The task is to find, among 12 single layers, a crystal whose electron affinity lies within 0.20 eV of 5.26 eV. Candidates are calculated one after the other with LDA in GPAW 26.7.0. The crystal structures had been relaxed with r2SCAN before these calculations. Values of the band gap for all candidates come from earlier calculations and are shown here.

```
candidate,band gap (eV)
AlGa3In4Se2S6,1.8
CdMoSO6,2.8
CdBr2,3.3
PbO,2.6
HfSnS4,0.2
Mo2TeS3,1.4
Mn2AsPS6,0.0
SnO,3.0
ZrSnS4,0.2
SbAsO4,3.7
HfTiS4,0.4
CdCl2,3.9
```

Since earlier results for single layers show that those with a larger band gap mostly have a smaller electron affinity, the band gap of each candidate offered a guide to where its electron affinity would lie.

The first candidate is CdBr2, and its electron affinity comes out as 4.12 eV.

The result lies below the target. The next candidate therefore has a smaller band gap: PbO, at 2.6 eV, which gives 2.37 eV.

The rule of thumb does not hold for PbO, whose result moved away from the target. Other factors besides the band gap play a part, and the search goes on. With the value too low, a candidate with a smaller band gap follows. Mn2AsPS6, whose band gap is 0.0 eV, gives 5.36 eV.

This crystal is the one that was looked for, and the search ends after three runs.